This section determines, by PBEsol calculations in the unnamed plane-wave code, the pressure that brings the lattice parameter b of BaSrZrHfO6 (Pmmm) to 5.822 Å within 0.005 Å. Only the settings 0, 2.5, 5, 7.5 and 10 GPa can be computed.

Starting at 10 GPa, the result is 5.756 Å. The setting 7.5 GPa is chosen next, since the value so far is too low and pressure usually shortens the lattice parameters. The calculation at 7.5 GPa gives 5.780 Å. A straight line through the last two runs reaches the target at about 3.1 GPa. The nearest available setting is 2.5 GPa, which gives 5.832 Å. Since the target is bracketed by the runs at 2.5 GPa and 7.5 GPa, an intermediate setting, 5 GPa, is tried next. It gives 5.805 Å. The target 5.822 Å is bracketed by the results for the adjacent settings 2.5 GPa and 5 GPa, and neither result is within the tolerance. Of the two, 2.5 GPa comes closer, at 5.832 Å. Interpolating linearly, the target would be reached near 3.4 GPa.